Which of 10 crystals that contain barium has a Young's modulus of 83.76 GPa, within 9.00 GPa? The Young's modulus is calculated for one candidate at a time with PBE in VASP. For each candidate, the mean nearest-neighbour distance from earlier calculations is given in the table below.

```
candidate,structure,mean nearest-neighbour distance (Å)
BaCaTi2O6,Fm-3m,2.1465
Ba2LuNbO6,Fm-3m,2.2253
BaNb2O6,P-31m,2.0837
BaSeS,Cc,2.6069
BaS,rock salt,3.2279
BaHfAl2O6,P4/mmm,2.0083
BaTe,rock salt,3.5320
BaZnSbF,P4/nmm,2.7289
Ba3CaH8,Pm-3m,2.5486
BaSrZr2O6,P4/mmm,2.2668
```

For crystals that contain barium, earlier results indicate that the Young's modulus is mostly lower when the mean nearest-neighbour distance is larger. The search makes use of this.

1. The first candidate is BaZnSbF, with a Young's modulus of 35.39 GPa.
2. The result lies below the target. Moving to a smaller mean nearest-neighbour distance, we calculate Ba3CaH8 (mean nearest-neighbour distance 2.5486 Å) and find 48.95 GPa.
3. A straight line through the last two results puts the target at a mean nearest-neighbour distance of about 2.0858 Å. Of the crystals left, BaNb2O6 comes nearest, with 2.0837 Å, and gives 89.70 GPa.

This crystal matches the target of 83.76 GPa within the tolerance and is the one that was looked for.